Which of 12 films with (010) faces that contain oxygen has an ionisation energy of 6.3 eV, within 0.1 eV? We calculate the ionisation energy for one candidate at a time, with PBE in Quantum ESPRESSO.

The mean nearest-neighbour distance of every candidate is already known from earlier calculations. Here they are.

| candidate | crystal structure | film | mean nearest-neighbour distance (Å) |
|---|---|---|---|
| CaTi2O5(010) | Pmmn | 5.9 Å | 1.8849 |
| ZrO2(010) | P2_1/c | 10.5 Å | 2.0454 |
| SiO2(010) | Pna2_1 | 7.1 Å | 1.5892 |
| HfTiO4(010) | Pc | 15.0 Å | 1.9036 |
| Y2ScNbO7(010) | Cm | 14.4 Å | 1.9652 |
| TaAlO4(010) | Pbcn | 11.4 Å | 1.8464 |
| TiVO4(010) | Cmmm | 6.6 Å | 1.8472 |
| Ti2N2O(010) | Cc | 7.7 Å | 1.8802 |
| Si2P2O(010) | Cmc2_1 | 12.7 Å | 1.8838 |
| TiO2(010) | Pnma | 3.8 Å | 1.8203 |
| ZrTiO4(010) | Pc | 5.0 Å | 1.9189 |
| ZrHfO4(010) | P2_1/m | 3.6 Å | 1.9906 |

A rule of thumb guides the next pick. In earlier results for films with (010) faces that contain oxygen, those with a larger mean nearest-neighbour distance mostly have a lower ionisation energy.

The search begins with TaAlO4(010). The calculation gives 7.0 eV.

The result is above the target. We turn to a crystal with a larger mean nearest-neighbour distance: HfTiO4(010), at 1.9036 Å. Its result is 7.2 eV.

The result for HfTiO4(010) moved away from the target, against the rule of thumb. So the mean nearest-neighbour distance is not all that counts. The search goes on. To bring the value down, we need a larger mean nearest-neighbour distance. ZrHfO4(010) has 1.9906 Å and gives 6.2 eV.

The result is within the tolerance of the target value. This crystal is the answer.